# Selection by substitution energy from nitrogen-doped crystals

This entry searches 13 nitrogen-doped crystals for a substitution energy of 2.289 eV within 0.300 eV, calculating one candidate at a time by MACE-MPA-0 in MACE 0.3.16.

The change in volume per atom of each candidate is known from earlier calculations and is listed below.

| candidate | crystal structure | defect | change in volume (%) |
|---|---|---|---|
| La2TaNbO8 | C2 | N-doped, cell of 24 atoms | 1.52 |
| BaSrTi2O6 | Pmm2 | N-doped, cell of 30 atoms | 0.00 |
| Sr3Hf2TaO9 | P4/mmm | N-doped, cell of 30 atoms | 0.53 |
| Cu3AsS4 | I-42m | N-doped, cell of 32 atoms | -3.48 |
| TiSiC2 | P3m1 | N-doped, cell of 36 atoms | -0.81 |
| LaScTa2O8 | Cm | N-doped, cell of 24 atoms | 0.69 |
| SiSn | Cm | N-doped, cell of 32 atoms | -4.62 |
| CdSiP2 | I-42d | N-doped, cell of 32 atoms | -3.53 |
| CdGeP2 | I-42d | N-doped, cell of 32 atoms | -3.15 |
| Mg2TiO4 | Imma | N-doped, cell of 28 atoms | 1.03 |
| Ti2C | I4_1/amd | N-doped, cell of 24 atoms | -0.41 |
| SnC | P6_3mc | N-doped, cell of 48 atoms | 0.06 |
| Sn2SeS3 | Imm2 | N-doped, cell of 24 atoms | -2.00 |

Among nitrogen-doped crystals, a larger change in volume per atom has mostly gone with a higher substitution energy in earlier results. I let this guide which candidate to try.

1. The first candidate is N-doped BaSrTi2O6, and its substitution energy comes out as 4.752 eV.
2. Since the result lies above the target, I choose a candidate with a smaller change in volume per atom. It is N-doped Sn2SeS3 (-2.00 %), and the result is 2.493 eV.

This is the crystal I was looking for.